The problem is to find which of 12 films with (10-10) faces has an ionisation energy of 5.69 eV, within 0.06 eV. The ionisation energy is calculated with PBE+D3(BJ) in GPAW 26.7.0, for one candidate at a time. The structures on which these results rest had been relaxed with PBEsol beforehand.

Earlier calculations provide the band gap for every candidate. These values are collected below.

| candidate | crystal structure | film | band gap (eV) |
|---|---|---|---|
| Zn2TeSe(10-10) | – | 7 Å, Se at the surface | 1.89 |
| Cd4Se3S(10-10) | – | 15 Å, S at the surface | 1.18 |
| ZnS(10-10) | wurtzite | 9.8 Å | 2.35 |
| CdTe(10-10) | wurtzite | 11.9 Å | 1.29 |
| MgSe(10-10) | wurtzite | 14.6 Å | 2.64 |
| MgO(10-10) | – | 14 Å, Mg at the surface | 2.94 |
| KMgSb(10-10) | P6_3mc | 4.2 Å | 0.87 |
| Li2HCl(10-10) | R-3m | 5.8 Å | 4.08 |
| Cd4TeSe3(10-10) | – | 15 Å, Te at the surface | 0.69 |
| BP(10-10) | wurtzite | 16.5 Å | 0.42 |
| GaSb(10-10) | wurtzite | 7.5 Å | 0.53 |
| ZnTe(10-10) | P6_422 | 13.5 Å | 0.81 |

Earlier results for films with (10-10) faces show that those with a larger band gap mostly have a higher ionisation energy as well. This guides the choice of the next candidate. We begin with Cd4TeSe3(10-10), for which the calculation gives 5.03 eV. The result falls short of the target. We therefore turn to Zn2TeSe(10-10), whose band gap is larger at 1.89 eV, and obtain 5.66 eV. The result matches the target of 5.69 eV within the tolerance, so this is the crystal we were looking for.